Locating the biaxial strain in the (001) plane at which B2AsN (P-4m2) attains a target strain normal to the plane

For B2AsN (P-4m2), we seek the biaxial strain in the (001) plane that yields a strain normal to the plane of 0.424 % to within 0.090 %, by means of r2SCAN+rVV10 calculations in VASP. The settings considered here are limited to -2, -1, +1 and +2 %.

An initial run at −2 % yields 0.901 %. The present value is too high. Because a crystal that is stretched in a plane usually gets thinner across it, the appropriate next setting is −1 %, and this yields 0.454 %. Agreement with 0.424 % is thus achieved within the tolerance, concluding the search after two runs.